We look for the share of Zn replaced by Mg that brings the lattice parameter c of ZnCN2 (I-42d) to 5.413 Å (tolerance 0.007 Å), using HSE06 in VASP. Runs are possible only at 0, 25, 50, 75 and 100 %.

Starting at 0 %, the calculation returns 5.378 Å.

The first run uses the setting at one end of the range and gives a value that is too low. Only settings on one side remain, so 25 % comes next. It gives 5.411 Å. With this result inside the tolerance, the search ends. It takes two runs in all.